The question is at which biaxial strain in the (010) plane the maximum zone-centre phonon frequency without LO shift of Si3GeO8 (Immm) equals 990.1 cm⁻¹, to within 4.0 cm⁻¹. It is answered by rigid-ion Morse calculations carried out in LAMMPS. Runs are available only at the following settings: -1.5, 0, +1.5 and +3 %.

The first run is made at 0 % and gives 1035.4 cm⁻¹.

This is above the target. One run does not show in which direction to move, so a second run is made at +1.5 %. It gives 1010.0 cm⁻¹.

A straight line through the last two runs reaches the target at about +2.7 %. The nearest available setting is +3 %, which gives 989.1 cm⁻¹.

This value lies within the tolerance around the target of 990.1 cm⁻¹, so the search stops here.